Which of the crystals of space group P3m1 has the wanted bulk modulus

The question was which of 13 crystals of space group P3m1 had a bulk modulus of 133.5 GPa, within 6.0 GPa. We calculated the bulk modulus one candidate at a time, with PET-OMat-S in UPET 0.3.1.

Each candidate had a mean nearest-neighbour distance from previous calculations. These values are listed below.

```
candidate    mean nearest-neighbour distance (Å)
VGaGe2                                    2.5182
Al3BiSbAs                                 2.6108
Zr2NbMo3N6                                2.1827
Si5Ge                                     2.3732
Zn2Cd2Te3Se                               2.6817
CaGeP2                                    2.4233
In4B4As3PN4                               1.8403
MgZnHg2S4                                 2.4618
YScAlN3                                   2.2283
InNiAuSn                                  2.6475
AlCoCu                                    2.4877
TiCoNiSi6                                 2.3437
Ti2TaCo8Mo                                2.4594
```

Earlier results for crystals of space group P3m1 showed a pattern. Those with a larger mean nearest-neighbour distance mostly had a lower bulk modulus. This guided the choice.

First came Zn2Cd2Te3Se. Its bulk modulus was 39.0 GPa. That was too low. So a crystal with a smaller mean nearest-neighbour distance came next: Si5Ge, with 2.3732 Å. It gave 82.4 GPa. The result was below the target. We chose Zr2NbMo3N6, whose mean nearest-neighbour distance was smaller at 2.1827 Å. It gave 259.3 GPa. A straight line through the last two results put the target at a mean nearest-neighbour distance of about 2.3182 Å. Of the crystals left, TiCoNiSi6 came nearest, with 2.3437 Å. It gave 135.5 GPa. That result lay within the tolerance. This was the crystal looked for, found after four runs.